# Adjusting biaxial strain in the (100) plane to reach a set in-plane stress for Zn3CdO4 (Cm)

The in-plane stress of Zn3CdO4 (Cm) is to be brought to 3.3 GPa (tolerance 0.3 GPa) by varying the biaxial strain in the (100) plane. Each run uses PBEsol in VASP 6.6.1. Runs can be set up at -2, -1, +1 and +2 %. Intermediate settings are not possible.

Starting at −2 %, the result is −3.5 GPa.

So far the value is too low. The next run uses +1 %, chosen because more stretching needs more tensile stress. It gives 1.7 GPa.

Straight-line estimate: +1.9 %. Next run at the nearest available setting, +2 %. Result 3.3 GPa.

The target was 3.3 GPa, and this result is within tolerance. Done.